### Finding the biaxial strain in the (0001) plane that gives SrAlSiH (P3m1) the wanted density

This part concerns SrAlSiH (P3m1). Using PET-OMat-S calculations in UPET, I search for the biaxial strain in the (0001) plane at which its density is 3.211 g/cm³, give or take 0.004 g/cm³. My runs are restricted to -2.25, -1.5, -0.75 and 0 %.

At 0 % I get 3.120 g/cm³. The value so far was too low. Since stretching a crystal usually lowers its density, I moved to -1.5 %, on the side this points to, and obtained 3.179 g/cm³. A straight line through the last two runs reaches the target at about -2.31 %. The nearest available setting is -2.25 %, which gives 3.210 g/cm³. This meets the target within the tolerance, so I concluded the search after three runs.